Our target is a band gap of 0.17 eV for AlIn5As2P4 (Cm), with a tolerance of 0.01 eV. The setting we vary is the biaxial strain in the (001) plane, and each run uses PBEsol in VASP. The workflow can run calculations only at 0, +1, +2 and +3 %.

The search begins with a run at +2 %, which gives 0.26 eV. The value is too high. With only one run we cannot tell the direction, so we try +3 % next and get 0.17 eV. That is close enough to 0.17 eV to fall within the tolerance, and the search stops after two runs.